The task is to find, among 9 crystals of space group P-4m2, a crystal with a minimum direct gap of 0.564 eV within 0.080 eV. We use PBE in CP2K and treat the candidates one by one.

For each candidate, the mean nearest-neighbour distance is already known from previous calculations. The table collects these values.

```
candidate	mean nearest-neighbour distance (Å)
Cd3HgS4	2.5776
ScAlN2	1.9782
ScGaN2	2.0316
TiSnO4	1.9747
ZrHfSe4	2.6926
ScInN2	2.1342
Zn2TeS	2.4803
CdPbSe2	2.7872
Mg4Te3Se	2.7639
```

The choice of the next candidate follows a trend seen in earlier results for crystals of space group P-4m2: a larger mean nearest-neighbour distance mostly comes with a smaller minimum direct gap. The search starts with ScInN2. Its minimum direct gap is 1.813 eV. The value lies above the target. We therefore choose ZrHfSe4, with a larger mean nearest-neighbour distance of 2.6926 Å, and obtain 0.362 eV. A straight line through the last two results puts the target at a mean nearest-neighbour distance of about 2.6149 Å. Among the remaining candidates, Cd3HgS4 comes nearest (2.5776 Å), and it gives 0.564 eV. This is the crystal the search looks for, and the search ends after three runs.